The goal is to find the strain along [0001] under uniaxial stress that brings the volume per atom of AlInCu2O4 (P-6m2) to 11.739 Å³, with a tolerance of 0.004 Å³. Each run is a PBEsol calculation in VASP. Keep in mind that runs exist for -1, 0, +1 and +2 % only.

Our first run is at 0 %. The result is 11.763 Å³. The current value is too high. We know that stretching a crystal usually gives it more volume. That points to -1 % as the next setting, and it gives 11.740 Å³. This is within the tolerance, so the search ends here.